# The strain along [001] under uniaxial stress needed for a set uniaxial stress of Ge2Sb2Te5 (Cm)

Goal: the strain along [001] under uniaxial stress at which Ge2Sb2Te5 (Cm) has a uniaxial stress of -2.071 GPa, within 0.200 GPa. Calculations with r2SCAN in VASP. Runs are possible only at -3, -1.5, +1.5 and +3 %.

Start at +1.5 %, giving 0.777 GPa.

Because more stretching needs more tensile stress and the current value is too high, -3 % is tried next. It gives -2.026 GPa. This is within tolerance, and the search ends after two runs.